I wanted to find the strain along [100] under uniaxial stress at which ZrHfTiN3 (Imm2) has a transverse strain of −0.421 %, give or take 0.040 %, and used PBEsol in the unnamed code to get there. For this I'm restricted to runs at -1.6, -0.8, +0.8 and +1.6 %.

I started at +0.8 % and got −0.206 %.

The current value is too high. I went to +1.6 % because a crystal that is stretched in one direction usually shrinks across it, and that run returned −0.404 %.

That is within the tolerance, so I stopped there.